The question is at which pressure the band gap of SrTi2PbO6 (P4/mmm) reaches 1.519 eV, within 0.008 eV. I answered it with WC calculations in Quantum ESPRESSO. Before these calculations, the structures had been relaxed with a different method, r2SCAN. You can't pick an arbitrary value here. Runs are possible only at 0, 5, 10 and 20 GPa.

A first calculation at 0 GPa comes out at 1.540 eV. Too high on the first try, and that try was already at one end of the range. So the remaining candidates all lie on one side, and the next run uses 10 GPa, giving 1.459 eV. The target now lies between the results at 0 GPa and 10 GPa, so the next run is at 5 GPa, in between. It gives 1.500 eV. So the search finishes without a setting that works. The target 1.519 eV lies between the values for the adjacent settings 0 GPa and 5 GPa, and neither is within tolerance. 5 GPa is the nearer of the two at 1.500 eV. Drawing a straight line between them gives an estimate of about 2.6 GPa.